We search for the pressure that brings the lattice parameter a of GaIn3Pt2 (P-4m2) to 4.47 Å, allowing 0.01 Å, using revPBE in SIESTA. Only the settings 0, 1.5, 3 and 4.5 GPa can be computed, and the search is restricted to them.

Starting from 0 GPa, the calculation returns 4.55 Å. The current result is too high, and pressure usually shortens the lattice parameters. The search accordingly continues with 3 GPa and obtains 4.49 Å. A linear estimate from the last two runs puts the target near 4.0 GPa. We run at 4.5 GPa, the closest available setting, and obtain 4.47 Å. The result is close enough to 4.47 Å, and no further runs are needed.